## Searching among crystals of the NiAs type for a prescribed lattice parameter a

Which of 16 crystals of the NiAs type has a lattice parameter a of 4.36 Å, within 0.05 Å? Calculations with r2SCAN in VASP answer this, one candidate at a time. For guidance we have the mean atomic mass of each candidate, which is known in advance and given in the following table.

```
candidate,mean atomic mass (u)
TaS,106.5
AgSn,113.3
LiB,8.9
TiN,30.9
MgSe,51.6
FeTe,91.7
CoS,45.5
BP,20.9
InP,72.9
PtBi,202.0
LuS,103.5
GaP,50.3
NiAs,66.8
TiSb,84.8
AlP,29.0
NbPt,144.0
```

For crystals of the NiAs type, earlier results suggest a simple guide: a higher mean atomic mass usually comes with a larger lattice parameter a. The choice of candidates follows this rule. The first candidate is NbPt, whose lattice parameter a comes out as 4.05 Å. The value is below the target, and the next candidate is therefore PtBi, whose mean atomic mass of 202.0 u is higher. Its result is 4.38 Å. This meets the target 4.36 Å within the tolerance, and the search among the crystals concludes after two runs.